HfC (rock salt): setting the bulk modulus by changing the share of C replaced by N

For HfC (rock salt), the share of C replaced by N is changed until the bulk modulus is 292.8 GPa, within 2.0 GPa. All runs are done with PBEsol in Quantum ESPRESSO. Only the values 0, 25, 50, 75 and 100 % can be sampled in the calculations.

The starting point is 0 %. It gives 254.5 GPa. Run one used the outermost setting, and the value came out too low. The remaining settings are all on one side. The search moved to 25 %. This run gave 264.7 GPa. A linear estimate from the last two runs puts the target near 94 %. The closest setting is 100 %. It gives 291.9 GPa. This result lies close enough to the target of 292.8 GPa. The search stops after three runs.